**A search among crystals of space group R-3m for a given volume per atom**

Which of 12 crystals of space group R-3m has a volume per atom of 28.2 Å³, to within 1.0 Å³? To answer this, candidates are calculated one after another with PET-OMat-S, using UPET.

The search can draw on the mean atomic mass, which is known for each candidate and listed below.

| candidate | mean atomic mass (u) |
|---|---|
| Zr2Hf3O10 | 58.5 |
| LiMnS2 | 31.5 |
| TiOF | 27.6 |
| Pt4GeSe5 | 124.8 |
| Ba2PI | 108.1 |
| Ge3SnTe4 | 105.9 |
| Li3Fe3PdO8 | 28.2 |
| Sc3N2 | 32.6 |
| Sc2TeSe | 74.1 |
| LaSm | 144.6 |
| RbCd4As3 | 95.0 |
| ZrNbH4 | 31.4 |

The choice among the candidates draws on earlier results for crystals of space group R-3m, in which those with a higher mean atomic mass mostly also have a larger volume per atom. The search started from Sc3N2, for which the calculated volume per atom is 14.4 Å³. Since the value falls short of the target, the next candidate was chosen with a higher mean atomic mass. This is RbCd4As3, at 95.0 u, and the result was 28.5 Å³. This crystal meets the requirement, and the search is accordingly closed.